A formation energy of −0.9620 eV/atom, to within 0.0900 eV/atom, is the aim of a search among 10 crystals that contain niobium. Candidates are calculated one at a time with LDA in SIESTA.

The mean nearest-neighbour distance of each candidate is known from earlier calculations and is listed below.

```
candidate   structure  mean nearest-neighbour distance (Å)
Nb2WSnSe8        Imm2                                 2.58
Rb2NbVO6        Fm-3m                                 2.08
Ca2NbSnO6      P4/mmm                                 2.15
ScNbSiGeO8      I-4m2                                 1.75
NbSbCl            R3m                                 2.64
Rb2NbBiO6       Fm-3m                                 2.18
NbVIr2O8         Pmmm                                 1.94
LiNbO3            R-3                                 1.93
NbReMo2S8       P-6m2                                 2.40
NbWTeS3          P3m1                                 2.48
```

Earlier results for crystals that contain niobium show that a larger mean nearest-neighbour distance mostly goes with a higher formation energy. This is used to guide the choice.

ScNbSiGeO8 is calculated first and yields −2.9813 eV/atom.

Too low a value is obtained, so the search moves to a larger mean nearest-neighbour distance. For NbReMo2S8, with 2.40 Å, the result is −1.1359 eV/atom.

With a straight line through the last two results, the target is placed at a mean nearest-neighbour distance of about 2.46 Å. Of the candidates left, NbWTeS3 is nearest, at 2.48 Å, and the result is −0.9048 eV/atom.

The crystal sought is thus found after three runs.